The task: among 11 crystals of space group R-3m, find a crystal with a degree of spin polarisation near the Fermi level of 99 %, within 2 %. VASP with r2SCAN calculates one candidate after another. A relaxation with PBEsol precedes these calculations and supplies the structures. For every candidate, we already know the mean atomic mass, listed here:

```
candidate  mean atomic mass (u)
Mn2PCl                    44.08
Mn2PI                     66.94
FeNi3                     57.98
CrWN2                     65.96
Co3Ru4                    83.01
Fe2SeO                    51.66
Mn2PBr                    55.19
Al2Co5                    49.80
TiNbO4                    34.13
GdYP2                     77.03
GdYSb2                   122.42
```

Among crystals of space group R-3m, a higher mean atomic mass mostly goes with a lower degree of spin polarisation near the Fermi level, as earlier results show. The search uses this to choose its candidates. The first candidate, Co3Ru4, gives 13 %. The result lies below the target. We therefore turn to TiNbO4, whose mean atomic mass of 34.13 u is lower, and obtain 100 %. This value meets the target of 99 %, so the search has found its crystal.